Goal: find, among 11 crystals of four elements, a crystal whose effective electron mass is 0.756 mₑ within 0.040 mₑ. Calculations use RPBE in Quantum ESPRESSO, one candidate at a time. The geometries used here come from an earlier relaxation with PBEsol.

Earlier calculations already give the minimum direct gap of every candidate, listed below.

```
candidate           minimum direct gap (eV)
Cs2LiBiBr6 (Fm-3m)                      3.4
Y2ScInN4 (C2/m)                         1.5
ScAlInN3 (Cm)                           2.2
Zn3HgSeS3 (P3m1)                        1.0
ZrTiGe2O6 (I4mm)                        2.7
Hf2SiGeO8 (I-4)                         4.9
Li2TaNbO6 (R-3)                         3.1
Cs2Ca2BrCl5 (Cmmm)                      5.4
YV2BiO8 (I-4)                           2.5
K2Ca2BrCl5 (Cmmm)                       4.9
Rb2Ca2BrCl5 (Cmmm)                      5.1
```

Guiding the choice: in earlier results for crystals of four elements, those with a larger minimum direct gap mostly had a larger effective electron mass.

Starting with Rb2Ca2BrCl5, the result is 0.430 mₑ.

The result lies below the target, so the search moves to a larger minimum direct gap. Cs2Ca2BrCl5, at 5.4 eV, gives 0.748 mₑ.

Found it. This crystal meets the tolerance after two runs.